Among 9 crystals of space group P4mm that contain oxygen, a crystal with a volume per atom of 14.1 Å³, within 0.2 Å³, was sought. Candidates were calculated one after another using r2SCAN in the unnamed plane-wave code. The table below gives the known mean atomic mass of each candidate.

```
candidate	mean atomic mass (u)
CoAsO3	36.37
Sr2NbPbO6	57.13
CoBiO3	63.18
ZrSnPb2O6	72.03
Zr2Ge2SO	62.63
W3MoO12	52.47
SrTi2PbO6	48.65
BaSrTi2O6	41.67
CoSbO3	45.74
```

In earlier results for crystals of space group P4mm that contain oxygen, a larger volume per atom was mostly found where the mean atomic mass was higher. This trend guided the search. Zr2Ge2SO was calculated first and gave 16.2 Å³. Since the last result exceeded the target, W3MoO12 was tried next, as its mean atomic mass of 52.47 u was lower. It gave 14.0 Å³. This crystal was accepted as the one sought, which ended the search.